In this section I look for the strain along [010] under uniaxial stress that brings the band gap of GaHO2 (Pnma) to 3.63 eV, within 0.01 eV, with calculations done in VASP at the PBEsol level. Only the settings -0.75, 0, +0.75 and +1.5 % were available for the runs.

Starting at 0 %, the calculation returns 3.59 eV. Because the value is too low and the direction is not yet known, the next run was made at +0.75 %, and it gives 3.53 eV. A straight line through the last two runs reaches the target at about -0.50 %, so the next run was made at the nearest available setting, -0.75 %, which gives 3.63 eV. As this falls within the allowed deviation from 3.63 eV, the search stopped here, having taken three runs in total.